Using GPAW 26.7.0 with PBEsol, the Debye temperature was computed candidate by candidate to find which of 13 crystals of three elements comes to 468.0 K within 20.0 K. The volume per atom of each candidate, known from earlier calculations, is listed in the following table.

```
candidate	structure	volume per atom (Å³)
YNiSb	half-Heusler	20.473
TiSiC2	P-4m2	11.670
TaNbC	P3m1	13.701
Al2CS	P3m1	15.394
HfSnO4	P-42_1m	12.366
NaLi7Se4	P-43m	18.886
CaMgGe	half-Heusler	25.308
MnInCl3	R3m	24.515
Cs2RuCl6	Fm-3m	28.527
KLiS	P6_3/mmc	22.243
Cs3AgCl4	Pm-3m	36.243
FeSeS	P2/m	14.633
TiAlRu2	Heusler	13.704
```

Among crystals of three elements, a larger volume per atom has mostly gone with a lower Debye temperature in earlier results, and the choice of candidates follows this trend. Calculation starts with Cs3AgCl4, which gives 141.0 K. Below target. Next is KLiS, chosen for its smaller volume per atom (22.243 Å³), with the result 384.3 K. Joining the last two results by a straight line gives an estimated volume per atom of about 17.427 Å³, and NaLi7Se4, with 18.886 Å³, is the closest candidate left. Its result is 346.9 K. The result for NaLi7Se4 moved away from the target, contrary to the rule of thumb, so the volume per atom is evidently not all that counts. Since the value falls short, a candidate with a smaller volume per atom comes next. That is TaNbC (13.701 Å³), which gives 457.1 K. This crystal is therefore the one sought, and the search ends here.